**Setting the lattice parameter a of InAuPd2 (Heusler) through the choice of pressure**

For InAuPd2 (Heusler), which pressure brings the lattice parameter a to 6.291 Å, within 0.005 Å? Each trial is an LDA calculation in Quantum ESPRESSO. The available settings are 0, 2.5, 5 and 10 GPa. There are no runs at any other setting.

We start at 0 GPa. That gives 6.329 Å.

We know that pressure usually shortens the lattice parameters. With the current value too high, that points to 2.5 GPa, and the run there gives 6.302 Å.

That moved toward the target without reaching it. The next run, further on at 5 GPa, gives 6.276 Å.

No available setting hits 6.291 Å within the tolerance. The two neighbours 2.5 GPa and 5 GPa bracket it, and of these 2.5 GPa is closer, at 6.302 Å. Linear interpolation between them puts the target at about 3.6 GPa.